**Screening crystals that contain potassium for a wanted formation energy**

Among 9 crystals that contain potassium, which one has a formation energy of -1.86 eV/atom, within 0.06 eV/atom? We calculate the formation energy one candidate at a time with PBEsol in VASP 6.6.1.

Here is the volume per atom for each candidate, taken from earlier calculations:

```
candidate     structure  volume per atom (Å³)
CsK2GaCl6         Fm-3m                  33.1
KAg3Br4           Pm-3m                  25.1
K5ICl4             R-3m                  32.7
CsKS       half-Heusler                  38.7
K2GaAuCl6         Fm-3m                  25.0
KNbO3              Amm2                  12.8
RbKTa2O6           Amm2                  12.9
K2TaSbO6         P4/mmm                  12.6
K2NbBiO6          Fm-3m                  13.5
```

So, going by earlier results for crystals that contain potassium, a larger volume per atom mostly means a higher formation energy, and that is how the candidate is chosen.

Our first pick is K2GaAuCl6. It comes out at -1.22 eV/atom. The result is too high, so a crystal with a smaller volume per atom comes next: K2NbBiO6, with a volume per atom of 13.5 Å³. It gives -1.91 eV/atom. K2NbBiO6 comes out at -1.91 eV/atom, which meets the target, and the search ends after two runs.